The target was an ionisation energy of 4.635 eV, within 0.080 eV, among 14 films that contain germanium. Each candidate was calculated separately with PBEsol in VASP 6.6.1. The band gap of each candidate was known from earlier calculations and is listed in the table below.

```json
[
  {"candidate": "Si2GeC(11-20)", "crystal structure": "P6_3mc", "film": "8.6 Å", "band gap (eV)": 0.2},
  {"candidate": "SiGeO4(010)", "crystal structure": "Pc", "film": "15.3 Å", "band gap (eV)": 1.6},
  {"candidate": "ZnGeAs2(11-20)", "crystal structure": "R3m", "film": "8.0 Å", "band gap (eV)": 0.2},
  {"candidate": "GeSn2Te2S(11-20)", "crystal structure": "P3m1", "film": "6.3 Å", "band gap (eV)": 0.3},
  {"candidate": "MgGeO3(100)", "crystal structure": "Pnma", "film": "10.3 Å", "band gap (eV)": 2.1},
  {"candidate": "SiGe4Sn(100)", "crystal structure": "Imm2", "film": "4.1 Å, H-capped", "band gap (eV)": 1.4},
  {"candidate": "K3AuGe4(100)", "crystal structure": "Pmmn", "film": "13.1 Å", "band gap (eV)": 0.6},
  {"candidate": "SiGeSn2(11-20)", "crystal structure": "R3m", "film": "8.5 Å, H-capped", "band gap (eV)": 0.7},
  {"candidate": "GeSnSb2Te3Se2(010)", "crystal structure": "Cm", "film": "5.9 Å", "band gap (eV)": 0.7},
  {"candidate": "Cu2GeS3(010)", "crystal structure": "Cc", "film": "16.7 Å", "band gap (eV)": 0.4},
  {"candidate": "Ga2SiGeO7(010)", "crystal structure": "Cm", "film": "4.1 Å", "band gap (eV)": 1.8},
  {"candidate": "Si2Ge3Sn(11-20)", "crystal structure": "P3m1", "film": "6.1 Å, H-capped", "band gap (eV)": 1.4},
  {"candidate": "SiGe7(110)", "crystal structure": "C2/m", "film": "13.0 Å, H-capped", "band gap (eV)": 0.5},
  {"candidate": "Si3GeSn2(100)", "crystal structure": "Imm2", "film": "6.2 Å, H-capped", "band gap (eV)": 1.0}
]
```

For films that contain germanium, earlier results showed that the ionisation energy was mostly higher where the band gap was larger. The search made use of this.

1. Calculation began with SiGe7(110), whose ionisation energy came out at 4.398 eV.
2. This was too low, so a crystal with a larger band gap came next: GeSnSb2Te3Se2(010), with 0.7 eV. It gave 4.470 eV.
3. A result that low called for a larger band gap. The next candidate, Si3GeSn2(100), with a band gap of 1.0 eV, gave 4.596 eV.

This crystal met the tolerance, and the search stopped after three runs.